## Search over strain along [11-20] under uniaxial stress for a set maximum zone-centre phonon frequency without LO shift of SiC (P3m1)

The question is which strain along [11-20] under uniaxial stress brings the maximum zone-centre phonon frequency without LO shift of SiC (P3m1) to 1040.6 cm⁻¹, within 1.0 cm⁻¹. Calculations with Vashishta in LAMMPS 22 Jul 2025 answer it. Runs are possible only at -3, -1.5, 0, +1.5 and +3 %.

The search starts at +1.5 %. The result is 1023.1 cm⁻¹. The value is too low, and one run gives no direction. So the next run is at +3 %. It gives 1015.6 cm⁻¹. A straight line through the last two results points to roughly -2.0 %. The next run uses -1.5 %, the nearest setting. It yields 1035.4 cm⁻¹. A straight line through the last two runs reaches the target near -2.7 %. The nearest available setting is -3 %. It gives 1040.5 cm⁻¹. This is close enough to 1040.6 cm⁻¹. The search is complete.